## Finding the biaxial strain in the (110) plane at which GaAlAs2 (P-4m2) has the desired minimum direct gap

The aim is to find the biaxial strain in the (110) plane at which the minimum direct gap of GaAlAs2 (P-4m2) comes to 0.882 eV, within 0.010 eV. Calculations with rev-vdW-DF2 in VASP 6.6.1 are used for this. Only the settings -1.2, 0, +1.2 and +2.4 % are available for runs.

Starting at 0 %, the result is 0.858 eV.

Too low. With one run only, the direction is unclear, and a second run at -1.2 % is made. It yields 0.886 eV.

This is within the tolerance, and the search ends here.